Problem: which of 12 films that contain aluminium has a surface energy of 2.57 J/m², within 0.06 J/m²? The surface energy is calculated with rigid-ion Morse in LAMMPS, one candidate at a time.

Given data: the mean nearest-neighbour distance of every candidate, taken from earlier calculations.

```
candidate	crystal structure	film	mean nearest-neighbour distance (Å)
CaAl2O4(010)	P2_1/m	7.5 Å	1.9140
ScAlO3(11-20)	R-3	10.2 Å	1.8615
ScAlCu2O4(11-20)	P-3m1	4.5 Å	1.8549
ScAlMgO4(11-20)	R3m	8.1 Å	1.8955
ScZnAlO4(11-20)	R3m	8.0 Å	1.8863
Sr3Al2O6(101)	I4/mmm	7.4 Å	2.0129
Al4SiO8(001)	C2/m	14.8 Å	1.7256
Li5AlO4(010)	Pmmn	6.4 Å	1.8265
LiAlO2(11-20)	R-3m	5.7 Å	1.8324
ScAl3O6(10-10)	P-3m1	5.4 Å	1.8088
Al2Si2O7(001)	C2/c	4.4 Å	1.5934
Al2O3(0001)	R-3c	6.6 Å	1.7419
```

To choose the next candidate, use the trend seen earlier for films that contain aluminium: those with a larger mean nearest-neighbour distance mostly have a lower surface energy.

1. Candidate one, ScAl3O6(10-10), has a surface energy of 1.83 J/m².
2. The result lies below the target, so Al4SiO8(001), whose mean nearest-neighbour distance is smaller at 1.7256 Å, is tried. It gives 2.60 J/m².

Match found. The search is complete after two runs.